A search was made for the thickness of a film with (11-20) faces at which the ionisation energy of LiAlS2 (R3m) equals 6.82 eV to within 0.02 eV, using HSE06@PBE as implemented in GPAW. The underlying structures are those obtained from an earlier relaxation with PBE. Only the settings 3.8, 5.7, 7.6 and 9.5 Å can be examined, as the runs are restricted to these values.

A first run at 3.8 Å produces 7.17 eV.
With the first run placed at one end of the range of settings and its result too high, the remaining candidates all lay on one side, and the following run, at 5.7 Å, gave 6.87 eV.
A further step in the same direction, to 7.6 Å, yields 6.83 eV.
This lies within the tolerance, and the search ended there.